This search fixes the pressure for which Sr2TiSnO6 (Fm-3m) reaches a density of 5.744 g/cm³, give or take 0.009 g/cm³. Calculations: vdW-DF-C09, SIESTA. The setup allows runs at 0, 1.5, 3, 4.5 and 6 GPa and at no other settings.

At 0 GPa the calculation returns 5.702 g/cm³. The value so far is too low. Since pressure raises the density, the next run moves to 3 GPa, which gives 5.797 g/cm³. The linear estimate from the last two runs points to 1.3 GPa. We run at 1.5 GPa, the closest setting we have, and get 5.750 g/cm³. The result falls within the tolerance, and the search ends.

All runs so far appear here in order:

<table>
<tr><th>pressure (GPa)</th><th>density (g/cm³)</th></tr>
<tr><td>0</td><td>5.702</td></tr>
<tr><td>3</td><td>5.797</td></tr>
<tr><td>1.5</td><td>5.750</td></tr>
</table>